Which of 14 crystals of four elements attains a density of 5.47 g/cm³, within a tolerance of 0.20 g/cm³? Candidates are calculated in turn, at the PET-OMAD-S level in UPET. Each candidate's mean atomic mass is known from the outset and appears in the table that follows.

| candidate | mean atomic mass (u) |
|---|---|
| AlGa3InAs5 (R3m) | 72.56 |
| Ti2TaNbC4 (R3m) | 52.20 |
| Cs2GaTlCl6 (P4/mmm) | 75.26 |
| Ti3Ta3Al2C4 (P3m1) | 65.70 |
| Al3InAs3N (Pmm2) | 54.32 |
| ZrHfAlN3 (I4mm) | 56.45 |
| Si5GeSnC5 (R3) | 32.65 |
| CaLi2HfSn4 (P4/mmm) | 88.41 |
| Si4GeSnN8 (Pm) | 29.70 |
| Sc6AlInN8 (P-42m) | 32.72 |
| Cd4TeSe2S (P3m1) | 95.91 |
| CaGeBH (P3m1) | 31.13 |
| Al2Ga3AsP4 (R3m) | 46.20 |
| ZrTiMo2Si8 (Pm) | 46.31 |

Among crystals of four elements, a higher mean atomic mass has generally gone together with a higher density in earlier results. The search makes use of this. The calculation for Si5GeSnC5, the first candidate, yields 4.30 g/cm³. The value lies below the target, and ZrTiMo2Si8, whose mean atomic mass of 46.31 u is higher, is tried next. The result is 5.35 g/cm³. This is the crystal that was looked for, and no further candidates need be examined.